Calculations with PBE in GPAW 26.7.0 are used to find the biaxial strain in the (001) plane at which the band gap of CsGaS2 (C2/c) comes to 3.04 eV, within 0.01 eV. The runs are limited to -2.4, -1.2, 0, +1.2 and +2.4 %, and no other settings can be calculated.

A first run was made at 0 %, giving 3.00 eV.

This value is too low, and from a single run the direction of the correction cannot be told, so a second run was made at +2.4 %. It gave 2.93 eV.

The linear estimate based on the last two runs is about -1.4 %. Since -1.2 % is the nearest available setting, it was chosen, giving 3.04 eV.

The result lies within the tolerance of the target, and no further runs are made. In total, three runs were required.